## Finding a crystal with a chosen formation energy among crystals that contain nickel

The task is to find a crystal with a formation energy of 0.0424 eV/atom among 8 crystals that contain nickel. A result within 0.0100 eV/atom counts. We run PBEsol in SIESTA 5.4.2, one candidate at a time. The table below lists the mean atomic mass of each candidate. These values are already known.

| candidate | mean atomic mass (u) |
|---|---|
| Co3NiGe4 (R3) | 65.75 |
| NiAuPb4 (I422) | 180.74 |
| ZnNi2Ge (Heusler) | 63.85 |
| HfCoNiSi2 (Cmme) | 70.46 |
| Fe2Co3Ni3 (P-4m2) | 58.07 |
| Ga2NiAu (P3m1) | 98.78 |
| NiAu2Pd3Sn2 (Pmm2) | 126.16 |
| Ni2SeS (P-6m2) | 57.10 |

Among crystals that contain nickel, a higher mean atomic mass mostly goes with a higher formation energy. This guides our choice.

1. First up: HfCoNiSi2. We get a formation energy of -0.8218 eV/atom.
2. With the result below the target, the search moved to NiAuPb4, whose mean atomic mass is higher at 180.74 u, and obtained 0.1186 eV/atom.
3. Since the value exceeds the target, the next candidate should have a lower mean atomic mass. This is NiAu2Pd3Sn2, at 126.16 u, which yields -0.2406 eV/atom.

After three runs, the search stops here. The results so far and the search rule point to a mean atomic mass between 126.16 u and 180.74 u. None of the untried candidates has a value in that range. The closest result was that of NiAuPb4, at 0.1186 eV/atom.